# Zr3Al3C5 (P6_3/mmc): adjusting the pressure to set the change in volume per atom

Runs with PBEsol in VASP were used to locate the pressure at which the change in volume per atom of Zr3Al3C5 (P6_3/mmc) equals -1.417 % to within 0.100 %. Calculations can only be done at 1.5, 3, 4.5 and 6 GPa.

The first run is at 6 GPa and gives -2.730 %. The opening run was at the limit of the settings and gave too low a value. All other settings are therefore on the same side, and 4.5 GPa came next. It returned -2.082 %. Linearly, the last two runs point to about 3.0 GPa. The nearest setting is 3 GPa, and the calculation there gives -1.413 %. With this result inside the tolerance, the search is complete after three runs.